In this exercise, the biaxial strain in the (111) plane is varied until the minimum direct gap of SiC (zinc blende) equals 4.220 eV within 0.020 eV. The values are calculated with PBEsol+D3(BJ) using GPAW 26.7.0. Before these calculations, the structures were relaxed with a different method, PBEsol. Calculations are available only at the following settings: 0, +1, +2 and +3 %.

A first calculation at +1 % gives a value of 4.426 eV. The result lies above the target. To learn in which direction to move, we make a second run at 0 % and obtain 4.522 eV. A straight line through the last two runs reaches the target at about +3.1 %. The nearest available setting is +3 %, which gives 4.220 eV. This value is close enough to 4.220 eV, and the search is complete after three runs.